Here we have 10 crystals that contain silicon, and we look for one with an elastic constant C33 of 167 GPa, within 1 GPa. The elastic constant C33 is calculated for one candidate at a time with Tersoff in LAMMPS.

The table below lists the mean nearest-neighbour distance for each candidate, taken from earlier calculations.

\begin{tabular}{lrr}
\hline
candidate & structure & mean nearest-neighbour distance (Å) \\
\hline
SiGe & P3m1 & 2.386 \\
Si13Ge & R3m & 2.354 \\
SiGe9 & I-4m2 & 2.436 \\
SiGe & P-6m2 & 2.376 \\
Si11Ge3 & R3m & 2.364 \\
SiGe9 & R3m & 2.433 \\
SiGe & P-3m1 & 2.382 \\
SiGe & P6\_3mc & 2.391 \\
Si7Ge5 & P3m1 & 2.378 \\
Si5Ge9 & R3m & 2.402 \\
\hline
\end{tabular}

Here is a helpful pattern from earlier results: among crystals that contain silicon, the elastic constant C33 mostly falls as the mean nearest-neighbour distance rises. So we let the mean nearest-neighbour distance guide our choice.

The first candidate is SiGe (P6_3mc), which gives 176 GPa.

Since the result is too high, the next candidate should have a larger mean nearest-neighbour distance. We take SiGe9 (R3m) (2.433 Å) and get 167 GPa.

So this is the crystal we were looking for, and the search stops here after two runs.